Goal: a band gap of 3.47 eV for BaHf2PbO6 (P4/mmm), within 0.01 eV, set by biaxial strain in the (001) plane. All runs are LDA calculations in Quantum ESPRESSO. The answer must come from runs at -3, -2, -1 and 0 %, since these are the only settings that can be computed.

At 0 %, the result is 3.53 eV. The first run already used a setting at the end of the range, and its value came out too high. That leaves only the settings on one side of it, so the next run uses −2 %. It gives 3.47 eV. That meets the target within the tolerance. The search stops here after two runs.